A target electron affinity among films that contain gallium

An electron affinity of 3.603 eV, within 0.050 eV, is sought among 10 films that contain gallium. Candidates are calculated one after another with vdW-DF-cx in SIESTA 5.4.2. The crystal structures had been relaxed with PBEsol before these calculations. Earlier calculations provide the band gap of all candidates. They are collected in the table below.

| candidate | crystal structure | film | band gap (eV) |
|---|---|---|---|
| Al2Ga3SbAs4(11-20) | R3m | 4.1 Å | 1.667 |
| GaN(10-10) | wurtzite | 8.3 Å | 1.691 |
| GaInSb2(11-20) | R3m | 4.5 Å | 1.116 |
| GaIn3As4(010) | Cm | 10.6 Å | 0.835 |
| Al2GaInP4(010) | Cm | 9.8 Å | 0.985 |
| GaBSbN(11-20) | P3m1 | 3.4 Å | 1.514 |
| GaInS3(10-10) | R32 | 5.5 Å | 1.971 |
| Ga3AsPN(010) | Cm | 5.5 Å | 0.647 |
| Ga4SbAs3(010) | Cm | 4.1 Å | 1.662 |
| Ga2PN(11-20) | R3m | 3.5 Å | 2.450 |

In films that contain gallium, the band gap and the electron affinity mostly move in opposite directions, as earlier results show. Those with a larger band gap thus tend to have a smaller electron affinity. This guided the search. The search begins with GaBSbN(11-20), which gives 3.150 eV. The result is below the target. So the next candidate has a smaller band gap: Al2GaInP4(010), at 0.985 eV. It gives 4.375 eV. A straight line through the two latest results points to a band gap near 1.318 eV. GaInSb2(11-20) has a band gap of 1.116 eV, the closest among those left. The result is 3.619 eV. This crystal is the one sought. The search needed three runs in total.